**Tuning the lattice parameter a of In2O3 (Pbcn) by share of In replaced by Y**

This search looks for the share of In replaced by Y at which the lattice parameter a of In2O3 (Pbcn) hits 8.182 Å to within 0.020 Å, using r2SCAN+D3(BJ) as implemented in the unnamed code. Only 0, 25, 62.5, 75 and 100 % are available as settings for a run.

At 100 % the result is 8.297 Å. Because the first run already used an extreme setting and its value was too high, the search can only move in one direction. We tried 75 % next, which gives 8.192 Å. That meets the target of 8.182 Å within the tolerance, so no further runs are needed.